Using Quantum ESPRESSO with PBE, we screen 8 sheets that contain sulfur one by one for an electron affinity of 4.815 eV within 0.040 eV. The underlying crystal structures were obtained by relaxation with PBE+D3(BJ). Earlier calculations give the band gap of each candidate:

| candidate | form | band gap (eV) |
|---|---|---|
| PtS2 | 3 layers | 0.6 |
| WS2 | single layer | 1.9 |
| MoSeS | 4 layers | 0.7 |
| Hf2TiS6 | 2 layers | 0.5 |
| HfSeS | single layer | 0.8 |
| Hf3Te2SeS3 | single layer | 0.2 |
| MoS2 | turned 180°, S over a hollow | 1.3 |
| HfS2 | 3 layers | 1.2 |

Earlier results show that sheets that contain sulfur with a larger band gap mostly have a smaller electron affinity. The selection follows this trend. MoSeS is tried first, with an electron affinity of 4.663 eV. The value is too low. PtS2, with a smaller band gap (0.6 eV), gives 4.833 eV. PtS2 meets the target with 4.833 eV, after two runs.